The question is at which share of Sn replaced by Ge the shear modulus of Sn3N4 (P6_3/m) reaches 64 GPa, within 2 GPa. Calculations with PBEsol in the unnamed plane-wave code answer it. Calculations are available only at 0, 66.7, 83.3 and 100 %.

The search starts at 100 %, which gives 80 GPa. The value from the first run, made at an extreme setting, exceeds the target. With the search thus confined to one side, 83.3 % follows and gives 65 GPa. With this value inside the tolerance, no further runs are needed.